## LiI (wurtzite): adjusting thickness of a film with (10-10) faces to reach a required electron affinity

The task is to find the thickness of a film with (10-10) faces at which LiI (wurtzite) has an electron affinity of 1.94 eV, to within 0.01 eV. Calculations with TPSS, run in VASP, are used for this. Before these calculations, the structures had been relaxed with a different method, PBE. The admissible settings are 4, 7.9, 11.9 and 15.8 Å, and no values between them are computed.

At 15.8 Å, the starting point, the result is 1.97 eV. An extreme setting was used first, and the value it produced is above the target. Because no setting lies further out, the search proceeds inward to 11.9 Å, which gives 1.94 eV. This is within the tolerance, so the search ends.